At what biaxial strain in the (001) plane does the density of KLiTe (P4/nmm) come to 3.360 g/cm³, within 0.008 g/cm³? To find out, calculations were run with PBEsol in VASP. Calculations are available only at the settings -1.5, 0, +1.5 and +3 %.

A first calculation at 0 % gives a value of 3.301 g/cm³.

At this stage the value was too low. It is known that stretching a crystal usually lowers its density. The search therefore turned to -1.5 %, and the result was 3.355 g/cm³.

The result falls within the tolerance, which ends the search after two runs.